I want to find the biaxial strain in the (0001) plane at which MgMn6Sn6 (P6/mmm) has a density of 8.15 g/cm³, within 0.01 g/cm³. For this, I run PBEsol calculations in VASP 6.6.1. I can run the calculations only at the following settings: -1.5, -1, -0.5 and 0 %.

I start at 0 %. The result is 8.09 g/cm³.

The last run left the value too low. Given that stretching a crystal usually lowers its density, the next setting should be −0.5 %. With it I get 8.15 g/cm³. This meets the target of 8.15 g/cm³: at −0.5 %, the value is 8.15 g/cm³. The search took two runs.